Here we search among 14 crystals of space group Cmcm that contain oxygen for one with a band gap of 0.92 eV, within 0.09 eV. Each candidate is calculated in turn with PBEsol in CP2K 2026.2. For each candidate, the formation energy is available from previous calculations and is listed below.

| candidate | formation energy (eV/atom) |
|---|---|
| AgNbO3 | -1.861 |
| Sn2Pb3O7 | -1.284 |
| TaBiO4 | -2.353 |
| BaZnSO | -1.861 |
| BaSr2O3 | -2.650 |
| Sr3Sn2O7 | -2.300 |
| Li2FeO4 | -1.469 |
| NaSbO3 | -1.343 |
| MnBiO4 | -1.326 |
| NaNbO3 | -2.537 |
| Rb2FeO4 | -1.465 |
| BaCdSO | -1.650 |
| SnSbClO2 | -1.250 |
| BaCuO2 | -1.699 |

Among crystals of space group Cmcm that contain oxygen, a higher formation energy has mostly gone together with a smaller band gap in earlier results. This helps us decide which candidate to try. For the first candidate, TaBiO4, the calculation gives 2.15 eV. The result is above the target, so we pick a crystal with a higher formation energy. BaCdSO, at -1.650 eV/atom, gives 1.45 eV. That is too high, so next comes a crystal with a higher formation energy: NaSbO3, whose formation energy is -1.343 eV/atom. It gives 0.91 eV. The value agrees with the target within the tolerance, and the search is complete after three runs.